# Solving for biaxial strain in the (001) plane at a prescribed volume per atom of Ti2Ag (I4/mmm)

The biaxial strain in the (001) plane is sought at which the volume per atom of Ti2Ag (I4/mmm) comes to 16.64 Å³, within 0.01 Å³. The volume per atom is calculated with PBEsol in VASP. The admissible settings are -1, 0, +1 and +2 %, and no others.

Run 1 (−1 %): 16.46 Å³. The value is too low. Given that stretching a crystal usually gives it more volume, the appropriate next setting is +1 %. The run with +1 % gives 16.64 Å³. The result lies within the tolerance around the target 16.64 Å³. The search stops after two runs.